Finding the strain along [110] under uniaxial stress that gives Al2SbAs (P4/mmm) a desired volume per atom

Suppose we need the volume per atom of Al2SbAs (P4/mmm) to be 21.777 Å³, within 0.020 Å³. Calculations with PBEsol in CP2K 2026.2 tell us which strain along [110] under uniaxial stress achieves this. Calculations are available only at the following settings: -1.2, 0, +1.2 and +2.4 %.

At 0 %, the first run gives 21.442 Å³. With the result too low, we can rely on a simple physical fact: stretching a crystal usually gives it more volume. The setting that this suggests next is +2.4 %, and it gives 21.769 Å³. With that, the target is met within the tolerance, and the search ends.